Calculations with PBEsol in Quantum ESPRESSO are used to find the biaxial strain in its plane at which the minimum direct gap of Tl2O (single layer) equals 0.769 eV to within 0.020 eV. No settings other than -3, -1.5, 0, +1.5 and +3 % can be run.

The initial calculation is made at +3 % and returns 0.920 eV. Setting +1.5 % was chosen next. The first run, at the end of the available range, had given a value above the target, which leaves only settings on one side. The run with +1.5 % gives 0.843 eV. By a linear estimate the target lies at about +0.1 %. The nearest setting, 0 %, is run next and gives 0.765 eV. That meets the target of 0.769 eV within the set tolerance, so no further runs are needed.